The target is a band gap of 0.47 eV, within 0.05 eV, and the candidates are 12 crystals of space group Amm2 that contain phosphorus. Calculations with LDA in GPAW are run for one of them at a time. The geometry of each crystal comes from an earlier relaxation with r2SCAN.

We already know the mean atomic mass of all candidates, as follows.

| candidate | mean atomic mass (u) |
|---|---|
| Al2In2SbP3 | 62.29 |
| Ga2In2Sb3P | 95.67 |
| AlGa3As3P | 61.49 |
| Al2In2BiP3 | 73.19 |
| TaCr2WP4 | 74.08 |
| AlIn3As2P2 | 72.90 |
| TaNb5P6 | 69.28 |
| Ga4As3P | 66.83 |
| AlGa2InP4 | 50.64 |
| Al8Sb6AsP | 65.77 |
| Al2B2AsP3 | 30.43 |
| Al4AsP3 | 34.47 |

Earlier results for crystals of space group Amm2 that contain phosphorus show that those with a higher mean atomic mass mostly have a smaller band gap, and this guides the choice.

The first candidate is AlIn3As2P2, and its band gap comes out as 0.36 eV. That is too low, so we turn to a crystal with a lower mean atomic mass: TaNb5P6, whose mean atomic mass is 69.28 u. It gives 0.00 eV. TaNb5P6 did not behave as the rule of thumb predicts, since its result moved away from the target. So the mean atomic mass is not everything, and we continue. Since the value is too low, we pick a candidate with a lower mean atomic mass. That is AlGa2InP4, at 50.64 u, which yields 1.19 eV. The straight line through the two most recent results meets the target at a mean atomic mass near 61.92 u. So Al2In2SbP3 is next, at 62.29 u, and it gives 0.44 eV. That matches the target of 0.47 eV, so this crystal is the one sought.